At what biaxial strain in the (001) plane is the volume per atom of Ca3Hf3Cd2C2 (P-4m2) 22.0 Å³, to within 0.1 Å³? We find out with r2SCAN calculations in VASP 6.6.1. Runs are possible only at -3, -1.5, 0, +1.5 and +3 %.

We start at +1.5 % and get 21.6 Å³.

The value so far is too low. Since stretching a crystal usually gives it more volume, the next run uses +3 %. It gives 22.0 Å³. This lies within the tolerance, so the search ends after two runs.